We search among 12 crystals that contain tungsten for one with a density of states near the Fermi level of 0.42 states/eV per atom within 0.02 states/eV per atom, computing one candidate at a time with PBE in CP2K.

Earlier calculations give the volume per atom for every candidate, as the following table shows.

| candidate | structure | volume per atom (Å³) |
|---|---|---|
| TiNb3WC5 | R3m | 10.835 |
| W4BO | I-4m2 | 12.629 |
| TiW3 | Cmmm | 16.086 |
| CsWN2F | P4/mmm | 15.095 |
| NbWMoSi6 | Imm2 | 14.007 |
| W2Mo | CdI2 type | 15.942 |
| NbW2Mo2 | Fmm2 | 16.351 |
| ZrTi2WSi4 | Pm | 15.356 |
| Al3WN4 | P-6m2 | 9.123 |
| ZrWC2 | R-3m | 11.555 |
| WAs | I4_1md | 16.523 |
| AlW3 | Fm-3m | 15.682 |

The choice follows a trend seen in earlier results for crystals that contain tungsten. Those with a larger volume per atom mostly also have a higher density of states near the Fermi level.

1. For TiW3, the first candidate, we obtain a density of states near the Fermi level of 0.78 states/eV per atom.
2. This is too high, so we take a crystal with a smaller volume per atom next: ZrWC2, whose volume per atom is 11.555 Å³. It gives 0.29 states/eV per atom.
3. Drawing a straight line through the last two results, we expect the target at a volume per atom of about 12.757 Å³. The nearest candidate left is W4BO (12.629 Å³), which yields 0.43 states/eV per atom.

The calculation for W4BO gives 0.43 states/eV per atom, which lies within the tolerance. The search ends after three runs.